Target for ZnO (wurtzite): a change in volume per atom of -1.3 %, within 0.2 %. I change the pressure and calculate each setting with PBEsol in Quantum ESPRESSO 7.5. My runs have to be done at one of 2, 4, 6 and 8 GPa.

First setting tried: 8 GPa. Result: -4.8 %.

My starting point was already at the end of the range, and the result there was too low. That leaves only one direction to go, so the next run was 4 GPa, which gave -2.5 %.

The last two runs, joined by a straight line, point to about 1.9 GPa. The closest I can take is 2 GPa, which gives -1.3 %.

Good enough: the result is within tolerance, and I made three runs in total.

I list every run so far below, in the order in which it was made.

```
pressure (GPa)  change in volume (%)
8                               -4.8
4                               -2.5
2                               -1.3
```